The task: find the biaxial strain in the (0001) plane at which CuPt (R-3m) has a mean nearest-neighbour distance of 2.6259 Å, to within 0.0007 Å. Each run is a PBEsol calculation in VASP 6.6.1. Only the settings 0, +1, +2 and +3 % are available for runs.

A first run at +2 % gives 2.6214 Å. Too low. To learn which way to move, we run a second time at +1 % and get 2.6259 Å. The result is within the tolerance, so no more runs are needed. The search took two runs.